At which biaxial strain in the (001) plane does the mean nearest-neighbour distance of HfO2 (Pca2_1) reach 2.0765 Å, within 0.0010 Å? This is determined by calculations with SevenNet-0 in SevenNet. No settings other than -2, -1, 0, +1 and +2 % were considered in the calculations.

First, a run at 0 % is performed, giving 2.0835 Å.

The next run used -2 %, which gave 2.0678 Å. This setting was chosen on the side indicated by physics, since stretching a crystal usually moves its atoms apart and the preceding value was too high.

A linear estimate through the last two results gives about -0.9 %. The closest available setting, -1 %, is used next and yields 2.0758 Å.

This value lies within the tolerance, so the search was concluded after three runs.